The task: find the pressure that gives Sn2CO6 (C222) a density of 4.24 g/cm³, within 0.05 g/cm³. We use PET-OMat-S in UPET 0.3.1. Only the settings 0, 3, 6 and 12 GPa are available for a run, and the search stays within them.

Starting at 0 GPa, we find 3.80 g/cm³. The current result is too low. Since pressure raises the density, the next run moves to 3 GPa, which gives 3.99 g/cm³.

From a straight line through the last two points, the target lies at about 6.9 GPa. The nearest setting, 6 GPa, gives 4.26 g/cm³. The run at 6 GPa gives 4.26 g/cm³, which meets the target of 4.24 g/cm³. The search takes three runs.